A search among films with (110) faces for a chosen maximum atomic spin moment

Here the question is which of 10 films with (110) faces reaches a maximum atomic spin moment of 1.90 μB, give or take 0.07 μB. The maximum atomic spin moment is computed for one candidate at a time, with PBE in Quantum ESPRESSO 7.5.

Earlier calculations provide the density of states near the Fermi level of all candidates, listed here.

| candidate | crystal structure | film | DOS within 0.2 eV of the Fermi level (states/eV per atom) |
|---|---|---|---|
| Co(110) | fcc | 6.2 Å | 1.2 |
| MnNi(110) | P4/mmm | 10.4 Å | 0.6 |
| NiPdPt2(110) | Pmmm | 8.9 Å | 1.7 |
| Mn2RuSi(110) | F-43m | 4.1 Å | 0.7 |
| Fe2CoCu(110) | Pmmm | 8.3 Å | 1.0 |
| Co2Cu(110) | I4/mmm | 5.4 Å | 0.9 |
| AlFe3(110) | Fm-3m | 6.1 Å | 0.9 |
| FeRu2Si(110) | Heusler | 4.2 Å | 1.3 |
| MnZn(110) | CsCl type | 8.5 Å | 0.9 |
| Co2Pd(110) | I4/mmm | 3.7 Å | 1.3 |

The choice is guided by earlier results for films with (110) faces, in which a higher density of states near the Fermi level mostly goes with a smaller maximum atomic spin moment.

Starting with AlFe3(110), we obtain 2.51 μB. Because the last result is too high, the next choice is Co(110), a crystal with a higher density of states near the Fermi level (1.2 states/eV per atom). It gives 1.93 μB. That is within the tolerance, so the search ends with this crystal.